Matching a wanted density of states near the Fermi level within crystals that contain indium

One candidate at a time, PBE+D4 calculations in CP2K 2026.2 give the density of states near the Fermi level of 10 crystals that contain indium, until one reaches 0.27 states/eV per atom within 0.01 states/eV per atom.

The table lists the mean nearest-neighbour distance of every candidate, taken from earlier calculations.

| candidate | structure | mean nearest-neighbour distance (Å) |
|---|---|---|
| GaIn3Bi4 | Pmm2 | 3.096 |
| GaInAs2 | R-3m | 2.713 |
| InBSbN | P3m1 | 1.902 |
| GaInSbN | P3m1 | 2.201 |
| In2Te3 | R-3m | 2.957 |
| GaInSbN | Pm | 2.178 |
| In2PN | P3m1 | 2.285 |
| In2Cd | I4/mmm | 3.195 |
| Al2In2SbAs2N | Pmm2 | 2.331 |
| AlInSbN | P3m1 | 2.160 |

The choice of candidate follows a pattern seen earlier for crystals that contain indium. Where the mean nearest-neighbour distance is larger, the density of states near the Fermi level is mostly higher as well.

Starting with GaIn3Bi4, we obtain a density of states near the Fermi level of 0.29 states/eV per atom.

Since the value exceeds the target, In2Te3 follows, with a smaller mean nearest-neighbour distance of 2.957 Å. It yields 0.27 states/eV per atom.

With a value this close to the target of 0.27 states/eV per atom, this crystal is the answer, found after two runs.